Setting the band gap of As2Se3 (single layer) by varying the share of Se replaced by S

For As2Se3 (single layer), we look for the share of Se replaced by S that brings the band gap to 2.65 eV, within 0.04 eV. The runs are done with HSE06@PBE in GPAW. Before these calculations, all structures were relaxed with a different method, PBEsol. Runs can only be done at 0, 33.3, 50, 83.3 and 100 %. Nothing in between is available.

Starting at 50 %, the calculation returns 2.41 eV. The value is below the target. To find the direction, a second run is made at 0 %, giving 2.10 eV. A straight line through the last two runs reaches the target at about 89 %. The nearest available setting is 83.3 %, which gives 2.66 eV. The target of 2.65 eV is met within the tolerance, and the search finishes after three runs.